**Finding the pressure that gives YSe (rock salt) the right Fermi velocity**

To settle which pressure yields a Fermi velocity of 8.94 ×10⁵ m/s for YSe (rock salt), within 0.02 ×10⁵ m/s, a series of PBEsol calculations was run in VASP 6.6.1. Because runs can only be performed at 0, 1.5, 3 and 4.5 GPa, the question comes down to choosing among these settings.

Starting at 0 GPa, the calculation returns 8.50 ×10⁵ m/s. Since the opening run was already at an extreme setting and fell short, the search could only move in one direction from there. It turned next to 3 GPa, which yields 8.80 ×10⁵ m/s. A straight line through the last two runs reaches the target at about 4.4 GPa. The nearest available setting is 4.5 GPa, which gives 8.94 ×10⁵ m/s. That is within the tolerance, so the search ends there, after three runs.